Calculations with LDA (VWN) in FLEUR are carried out at several values of the shear strain between [001] and [110] until the band gap of Mg4Se3S (Pm-3m) lies within 0.01 eV of 1.62 eV. The geometries were taken from an earlier relaxation with PBE. Runs can be performed only at 0, +1.2, +2.4 and +3.6 %.

Starting at 0 %, one obtains 1.74 eV. At the extreme setting used first, the value was too high. This leaves only the settings on one side to be tried. The run at +2.4 % gives 1.62 eV. That result lies within the tolerance, and the search is complete.